The search covers 13 crystals that contain boron, with the goal of a volume per atom of 16.8 Å³ to within 0.4 Å³. Candidates are calculated one by one with PBE as implemented in VASP 6.6.1.

Before the search, the mean atomic mass of all candidates is known. The values are given below.

| candidate | structure | mean atomic mass (u) |
|---|---|---|
| PdB | P4/mmm | 58.62 |
| Al3B2P5 | I-4m2 | 25.74 |
| B4Bi3P | I-42m | 87.64 |
| AlBO2 | P4/mmm | 17.45 |
| AlIn2B2As | Cm | 58.86 |
| Al3BN2 | P-3m1 | 19.96 |
| BSe | I4/mcm | 44.89 |
| Al3BAs2 | P4mm | 40.27 |
| BO | P6/mmm | 13.40 |
| HfB3N | P-6m2 | 44.99 |
| Ti2B3 | P-3m1 | 25.63 |
| Pr2B | CdI2 type | 97.54 |
| B3N2Cl | P4/mmm | 15.98 |

For crystals that contain boron, earlier results show a general trend: where the mean atomic mass is higher, the volume per atom is mostly larger. This trend guides the choice.

The search begins with Al3BAs2, and the calculation gives 18.8 Å³.

The result lies above the target, so the search turns to Al3B2P5, whose mean atomic mass of 25.74 u is lower. Its calculated value is 17.0 Å³.

This is close enough to the target of 16.8 Å³, and the search among the crystals ends here.